This section searches for the biaxial strain in the (100) plane at which ZrTiCo2Si4 (Pm) has a density of 5.746 g/cm³, within 0.010 g/cm³. The runs use PBEsol in VASP. No values are stored for settings other than 0, +1, +2 and +3 %.

Starting at 0 % gives a value of 5.773 g/cm³.

The value so far is too high. Since stretching a crystal usually lowers its density, the next run uses +2 %, which gives 5.636 g/cm³.

With the target somewhere between 0 % and +2 %, the next choice is +1 %, which gives 5.705 g/cm³.

The search ends without a match. Results for the neighbouring settings 0 % and +1 % enclose the target of 5.746 g/cm³, yet both fall outside the tolerance. Of the two, 0 % comes closest, at 5.773 g/cm³. Linear interpolation places the target at about +0.4 %.

The table below lists every run described above, in the order in which they were made.

```
strain (%)  density (g/cm³)
0                     5.773
2                     5.636
1                     5.705
```